## Searching crystals that contain arsenic for a target density

Using tblite with GFN1-xTB, we calculate the density of 12 crystals that contain arsenic one at a time, until one reaches 4.3 g/cm³ within 0.1 g/cm³. Each candidate's mean atomic mass is known beforehand and given below.

| candidate | structure | mean atomic mass (u) |
|---|---|---|
| Al5As2P3 | C2 | 38 |
| In4SbAs2P | I-4 | 95 |
| In5SbAs4 | Imm2 | 100 |
| Al4In2AsP5 | P3m1 | 47 |
| Al3InAs2P2 | I2_12_12_1 | 51 |
| Al5Ga3As8 | Cm | 59 |
| Al3Ga2As5 | Imm2 | 60 |
| AlGa5As6 | R3 | 69 |
| AlIn3As3P | R3m | 78 |
| In4As3P | I-42m | 89 |
| Al3Ga2SbAs4 | R3m | 64 |
| Ga5SbAs6 | P3m1 | 77 |

The choice is guided by earlier results for crystals that contain arsenic: where the mean atomic mass is higher, the density is mostly higher as well.

A first run on In5SbAs4 yields 5.6 g/cm³. Above target, so we choose a lower mean atomic mass. AlGa5As6 (69 u) gives 4.8 g/cm³. A linear estimate based on the last two results gives a mean atomic mass of about 50 u. Of the remaining crystals, Al3InAs2P2 is closest at 51 u, and its result is 3.8 g/cm³. A straight line through the last two results puts the target at a mean atomic mass of about 60 u. Of the candidates left, Al3Ga2As5 comes nearest with 60 u, and it gives 4.4 g/cm³. Here the search ends, since this is the crystal that was looked for.